We want to find the strain along [100] under uniaxial stress that brings the mean nearest-neighbour distance of HfTi3CN (Amm2) to 2.1024 Å, within 0.0009 Å. The mean nearest-neighbour distance is calculated with PBEsol, using VASP. Calculations can be run only at the following settings: -3, -2, -1 and 0 %.

A first run at 0 % gives 2.1069 Å. With the result too high, the choice of the next setting follows from the fact that stretching a crystal usually moves its atoms apart. Running -1 % gives 2.1025 Å. That is within the accepted range of the target, so the search finishes here.